Here the task is to find, among 12 crystals that contain germanium, a crystal with a band gap of 0.634 eV, within 0.100 eV. The band gap is calculated in CP2K with LDA, candidate by candidate.

Earlier calculations give the formation energy of each candidate, as listed below.

| candidate | formation energy (eV/atom) |
|---|---|
| Si5GeSn3C9 (P31m) | 0.305 |
| Si5GeC4 (Cm) | 0.188 |
| Mg3SiGe2N6 (C2/m) | -0.857 |
| MgSi2GeN4 (I-4) | -0.945 |
| Ge7C (R3) | 0.381 |
| ZrTiGe2O6 (I4mm) | -2.476 |
| Si2GeSn2CN8 (Pm) | -0.364 |
| Al2Ga2GeSb2Te (C2) | -0.176 |
| Ge11Sn (P3m1) | 0.026 |
| Si2GeSn2 (R3m) | 0.124 |
| Cd2SiGeAs4 (I-4) | -0.079 |
| Ge3Sb2O9 (P6_3/m) | -1.712 |

The choice of candidates rests on earlier results for crystals that contain germanium: in these, a higher formation energy usually comes with a smaller band gap.

1. The first candidate is Ge11Sn, whose band gap comes out as 0.000 eV.
2. Too low a result calls for a lower formation energy. The choice falls on Si2GeSn2CN8, whose formation energy is -0.364 eV/atom, and it gives 1.220 eV.
3. A linear estimate from the last two results places the target near a formation energy of -0.177 eV/atom. The closest remaining candidate is Al2Ga2GeSb2Te, at -0.176 eV/atom, which yields 0.651 eV.

It is thus the crystal that was looked for.